### Matching a set minimum direct gap for Sb2Te3 (single layer) by varying the biaxial strain in its plane

To find the biaxial strain in its plane giving Sb2Te3 (single layer) a minimum direct gap of 0.865 eV (tolerance 0.004 eV), a series of PBE calculations was carried out in the unnamed code. Results can only be obtained for -2, -1, 0, +1 and +2 %.

At 0 %, the first calculation gives 0.878 eV. The result exceeds the target, and a second point is needed to see which way to go. At +1 % the value is 0.866 eV. This lies within the tolerance, so the search ends here.